We calculate the volume per atom of 11 crystals that contain oxygen one by one with SevenNet-0 in SevenNet 0.13.0 until one lands within 0.10 Å³ of 13.23 Å³. The following table gives the mean atomic mass of every candidate.

| candidate | structure | mean atomic mass (u) |
|---|---|---|
| Na2TaSbO6 | R-3 | 44 |
| NbWMoO9 | P4mm | 43 |
| SrCaPt3O8 | R3m | 65 |
| AlIn3O6 | R32 | 47 |
| K3TaNb2O9 | Cmmm | 42 |
| BaZrRuPbO6 | P4mm | 63 |
| YTlAgAuO4 | P-6m2 | 83 |
| CuO | wurtzite | 40 |
| LaY5Nb2O14 | C2/m | 45 |
| MgTi2O4 | I4/mmm | 26 |
| ZrGeSn2O8 | Pmm2 | 44 |

Among crystals that contain oxygen, those with a higher mean atomic mass mostly have a larger volume per atom, according to earlier results. We use this to choose the next candidate. The first calculation, for NbWMoO9, returns a volume per atom of 14.97 Å³. Too high. The next choice is MgTi2O4, with a lower mean atomic mass of 26 u, and it returns 10.56 Å³. The linear estimate from the last two results points to a mean atomic mass near 36 u. We take CuO (40 u), the nearest of those left, and get 11.64 Å³. Below target. Next comes K3TaNb2O9, with a higher mean atomic mass (42 u), and the result is 13.27 Å³. The result lies within the tolerance, so this is the crystal we look for, found after four runs.